# Locating a prescribed mean nearest-neighbour distance within a set of crystals that contain tantalum

We seek a crystal with a mean nearest-neighbour distance of 2.958 Å, within 0.030 Å, among 11 crystals that contain tantalum. Each candidate is calculated in turn with PBEsol, using VASP.

The mean atomic mass is already known for every candidate. The table below lists it.

| candidate | structure | mean atomic mass (u) |
|---|---|---|
| TaCrTe4 | Cmmm | 123.9 |
| ZrTaNb2W2 | Pmma | 137.6 |
| Ta2W | Fmmm | 181.9 |
| Ta3Co3SiGe2 | P-62m | 99.2 |
| Ta3In5 | Im-3m | 139.6 |
| TaRuCN | P-6 | 77.0 |
| MgTa | CsCl type | 102.6 |
| Ta2V2CrN5 | P3m1 | 58.6 |
| LiLaTa2O6 | P4/mmm | 60.4 |
| CaTaNO2 | P4/mmm | 53.4 |
| TaNb2Mo3 | P4/mmm | 109.1 |

The choice among candidates rests on a trend seen earlier for crystals that contain tantalum. There, a larger mean nearest-neighbour distance mostly accompanies a higher mean atomic mass.

Ta3Co3SiGe2 is calculated first. The result is 2.437 Å. Since the result is too low, a candidate with a higher mean atomic mass is chosen. Ta3In5 has a mean atomic mass of 139.6 u and gives 2.948 Å. The target is met by Ta3In5, with 2.948 Å. Altogether two runs were needed.